The in-plane stress of ZrPtS4 (P2/m) should come to −1.16 GPa, within 0.20 GPa. I searched for the biaxial strain in the (100) plane that does this, using PBE+D3(BJ)-ATM in the unnamed code. We can only run it at -1.6, -0.8, +0.8 and +1.6 %.

I started at +1.6 %. That gave 2.13 GPa.

So far the value is too high. Since more stretching needs more tensile stress, the next setting should be +0.8 %. It gives 1.09 GPa.

A linear estimate from the last two runs puts the target near −0.93 %. I used −0.8 %, the closest setting available. The result was −1.15 GPa.

So −0.8 % does it, with −1.15 GPa. In total I needed three runs.

All runs are in the table below, first to last.

```
strain (%),in-plane stress (GPa)
1.6,2.13
0.8,1.09
-0.8,-1.15
```